For Al2InN3 (Cmc2_1), the density is to be brought to 4.78 g/cm³, within 0.08 g/cm³, by varying the share of Al replaced by Ga. Calculations with SevenNet-0 in SevenNet supply the values. Results can be obtained at 0, 25, 50, 75 and 100 %, but not at intermediate settings.

The search begins at 100 %, which gives 6.31 g/cm³. A value too high at the extreme setting leaves settings on one side only. Of these, 50 % comes next. Its result is 5.58 g/cm³. Since the last change fell short of the target, the search goes further, to 25 %. It yields 5.20 g/cm³. The value moved toward the target without reaching it, so the search continues to 0 %. There the result is 4.80 g/cm³. The result of 4.80 g/cm³ at 0 % lies within the tolerance. The search ends after four runs.